Selecting among crystals that contain bismuth by formation energy

The question is which of 8 crystals that contain bismuth has a formation energy of -0.4580 eV/atom, within 0.0800 eV/atom. The formation energy is calculated with PBE in VASP, for one candidate at a time.

Below, the mean nearest-neighbour distance of each candidate is given. All values stem from earlier calculations.

```
candidate           mean nearest-neighbour distance (Å)
SrCaCu2Bi4 (P4mm)                                  3.03
TlBiTe2 (R-3m)                                     3.25
Ba2NbBiO6 (P4/mmm)                                 2.27
LaBi2BrO4 (P4/mmm)                                 2.47
In2Ni3Bi2 (C2/m)                                   2.71
GePbBiP (R3m)                                      2.73
AlBi3O6 (R3)                                       2.08
Ga3BiSbP (Imm2)                                    2.59
```

Among crystals that contain bismuth, the mean nearest-neighbour distance and the formation energy mostly rise together. So a larger mean nearest-neighbour distance points to a higher formation energy. This guides the next choice.

1. GePbBiP is the first candidate. Its formation energy is 0.3279 eV/atom.
2. Since this is too high, LaBi2BrO4 is chosen next. Its mean nearest-neighbour distance, 2.47 Å, is smaller. It gives -1.9914 eV/atom.
3. By a linear estimate, the target needs a mean nearest-neighbour distance of about 2.64 Å. Among the remaining crystals, Ga3BiSbP is closest (2.59 Å). It gives -0.1094 eV/atom.

The wanted mean nearest-neighbour distance lies between 2.47 Å and 2.59 Å, judging by the results and the rule that guided the search. No untried candidate falls in this range. The search therefore ends here, after three runs. The closest value was -0.1094 eV/atom, for Ga3BiSbP.